For MoSeS (Pnma), we look for the number of layers giving a band gap of 1.182 eV, accepting results within 0.030 eV. The calculations use LDA in CP2K 2026.2. All structures were first relaxed with r2SCAN+D3(BJ) and then used unchanged in the calculations. No intermediate settings are available, as runs are limited to 1, 2, 3 and 4 layers.

The search begins with a run at 1 layer. The result is 1.611 eV. The first run used a setting at the end of the available range, and its result was too high. Only settings on one side therefore remain, and the next to try is 3 layers, which gives 1.041 eV. Since 1 layer and 3 layers bracket the target, 2 layers is tried next and gives 1.168 eV. This lies within the tolerance, so the search ends.